# Finding the biaxial strain in the (010) plane at which MgHf2O5 (Cmcm) reaches a set minimum direct gap

This search looks for the biaxial strain in the (010) plane at which the minimum direct gap of MgHf2O5 (Cmcm) equals 4.896 eV within 0.003 eV. Each run is a PBEsol calculation in Quantum ESPRESSO. Only the following settings can be used for a run: -1, -0.5, 0, +0.5 and +1 %.

At 0 %, the first calculation yields 4.863 eV.

That is too low, and one run does not tell me which way to go, so I make a second run at +1 %. It gives 4.904 eV.

The results at 0 % and +1 % bracket the target. A run at +0.5 %, in between, gives 4.887 eV.

The search ends without a match. The target of 4.896 eV lies between the results for +0.5 % and +1 %, two neighbouring settings, but neither result is within the tolerance. The closest is +1 %, with 4.904 eV. A straight line between the two results reaches the target at about +0.76 %.

For reference, here are all the runs from this workflow in the order in which they were carried out.

\begin{tabular}{lr}
\hline
strain (\%) & minimum direct gap (eV) \\
\hline
0 & 4.863 \\
1 & 4.904 \\
0.5 & 4.887 \\
\hline
\end{tabular}